We determine the biaxial strain in the (0001) plane at which the volume per atom of MgSe (wurtzite) reaches 25.869 Å³ to within 0.050 Å³, using PBEsol calculations in VASP. The settings considered here are limited to -2, -1, 0, +1 and +2 %.

A first run is performed at 0 % and gives 26.141 Å³. The present value is too high. Because stretching a crystal usually gives it more volume, the appropriate next setting is -2 %, and this yields 25.606 Å³. The last two runs, joined by a straight line, indicate a setting of about -1.0 %. The nearest available choice is -1 %, returning 25.884 Å³. Agreement with 25.869 Å³ is thus achieved within the tolerance, concluding the search after three runs.

For reference, the complete set of runs is given below in order of execution.

```
strain (%),volume per atom (Å³)
0,26.141
-2,25.606
-1,25.884
```